Goal: find the biaxial strain in the (0001) plane at which AlGaIn2O6 (P-6m2) has a minimum direct gap of 1.98 eV, within 0.01 eV. We use PBE calculations in VASP. The data set covers -2.25, -1.5, -0.75 and 0 % and no other settings.

At -1.5 %, the first run gives 2.04 eV. The result is above the target. A second run at 0 % shows the direction. It gives 1.92 eV. The last two runs give a linear estimate of about -0.75 %. The next run is at -0.75 %, the nearest available setting. It gives 1.98 eV. This is close enough to 1.98 eV. The search is complete.